The task is to find which of 9 films that contain tin comes to an electron affinity of 4.242 eV, allowing 0.070 eV. The candidates are calculated with PBE in GPAW, one at a time. Before these calculations, the crystal structures were relaxed with LDA, which is another method.

The following table shows the band gap of the candidates, which is known from earlier calculations.

```
candidate         crystal structure              film  band gap (eV)
ZnSnSb2(110)                  I-42d             4.4 Å            0.5
ZnSnP2(110)                   I-42d             3.9 Å            1.2
HfSnO4(100)                    Cmmm            10.1 Å            1.2
TiSnO4(100)                   I-4m2             7.6 Å            2.8
ZrSnS4(110)                    Imma            10.2 Å            1.2
ZnSnO3(001)                    C2/m             5.8 Å            2.0
Si3GeSnC3(11-20)               P3m1             6.7 Å            0.4
SiSn(100)                      Pmma  16.6 Å, H-capped            0.6
SnPbTe2(11-20)                 R-3m             8.9 Å            0.6
```

Earlier results for films that contain tin show that those with a larger band gap mostly also have a larger electron affinity. This was used to guide the choice of candidates. The first candidate is HfSnO4(100), and its electron affinity comes out as 6.116 eV. The value is too high. The next choice is therefore Si3GeSnC3(11-20), which has a smaller band gap of 0.4 eV, and its result is 4.063 eV. A straight line through the two latest results points to a band gap near 0.5 eV. The remaining candidate closest to this is ZnSnSb2(110) (0.5 eV). The calculation yields 4.250 eV. With this value inside the tolerance, this crystal is the one that was looked for.